The aim is to find the strain along [110] under uniaxial stress at which the band gap of BaSn2PbO6 (P4/mmm) equals 1.006 eV to within 0.009 eV. Calculations were performed with PBEsol in Quantum ESPRESSO. Within this data set, the setting takes the values -1.6, -0.8, 0, +0.8 and +1.6 % only.

The search starts at +0.8 %, with a result of 1.072 eV. The value is too high. To determine the direction of change, a second run at -0.8 % was made, which gives 1.161 eV.

The last two results, connected by a straight line, meet the target at about +1.99 %. At +1.6 %, the closest available setting, the result is 1.012 eV. This meets the target within the tolerance, so the search terminates.

All runs are summarized in the table below, in the sequence in which they were carried out.

```
strain (%)  band gap (eV)
0.8                 1.072
-0.8                1.161
1.6                 1.012
```